Question: at what share of Li replaced by Na does the bulk modulus of LiH (rock salt) reach 37.70 GPa, within 0.70 GPa? I answered this with PBEsol calculations in VASP 6.6.1. Only 0, 25, 50, 75 and 100 % can be run, and nothing in between.

Starting at 75 % gives 26.69 GPa. The value is below target. To find the direction, a second run at 50 % gives 28.99 GPa. That step went the right way but not far enough, so next is 25 %: 32.60 GPa. Continuing in the same direction to 0 % gives 37.63 GPa. The target was 37.70 GPa, and this result is within the tolerance, which ends the search.